## Pressure needed for a given lattice parameter a in LuNbO4 (P-4m2)

Which pressure gives LuNbO4 (P-4m2) a lattice parameter a of 3.4924 Å, within 0.0040 Å? Runs with PBEsol in the unnamed code settle it. Runs are possible only at the following settings: 0, 5, 10 and 20 GPa.

A run at 0 GPa yields 3.5346 Å.

The current value is too high. It is known that pressure usually shortens the lattice parameters. This points to 5 GPa, and the run there gives 3.5120 Å.

A linear estimate from the last two runs puts the target near 9.3 GPa. The closest setting, 10 GPa, gives 3.4914 Å.

This is within the tolerance of the target, so the search ends.

For reference, the runs above are listed here in the order they were done.

```
pressure (GPa)   a (Å)
0               3.5346
5               3.5120
10              3.4914
```